This section traces a search for the strain along [1-100] under uniaxial stress at which the mean nearest-neighbour distance of Bi2TeSe (P3m1) equals 3.0070 Å, within 0.0010 Å, based on PBE+D3(BJ) calculations performed in ABINIT. It should be kept in mind that the calculations were restricted to -4.5, -3, -1.5 and 0 %.

We begin at 0 %, where the calculation yields 3.0172 Å. The current value is too high, and the physics offers a clear guide here: stretching a crystal usually moves its atoms apart. Following this, the search turns to −1.5 %, where the value is 3.0074 Å. This meets the target of 3.0070 Å within the tolerance, which concludes the search after two runs.